Which of 14 crystals that contain zirconium has a Young's modulus of 82.7 GPa, within 10.0 GPa? The Young's modulus is calculated with MACE-MPA-0 in MACE, one candidate at a time.

Here are the volumes per atom of all candidates, taken from earlier calculations.

| candidate | structure | volume per atom (Å³) |
|---|---|---|
| Ba3ZrPb2O9 | P-3m1 | 16.1 |
| ZrIr2MoSi2 | Pmc2_1 | 15.1 |
| Zr3TiO8 | C222 | 14.2 |
| ZrPt7Si8 | Pm | 15.7 |
| ZrHfN2O | I4mm | 17.8 |
| ZrNbSi | P3m1 | 19.4 |
| ZrHfTi4N6 | C2 | 10.5 |
| ZrAl2PbO6 | P4/mmm | 10.6 |
| ZrTiV2O8 | P1 | 11.1 |
| Sr2ZrHfO6 | C2/m | 14.2 |
| ZrMo3N4 | P2/m | 10.7 |
| MgZr2O5 | Cmcm | 14.1 |
| ZrPd3Si2Ge2 | Pm | 16.7 |
| Zr3HfO8 | C222 | 14.8 |

In previous results for crystals that contain zirconium, the Young's modulus is mostly lower when the volume per atom is larger. That trend guides which candidate to try. Candidate 1 is Ba3ZrPb2O9. The calculation gives 159.6 GPa. Since the value lies above the target, we take ZrHfN2O, whose volume per atom is larger at 17.8 Å³. Its result is 84.7 GPa. Since this lies within the tolerance, the search ends with this crystal.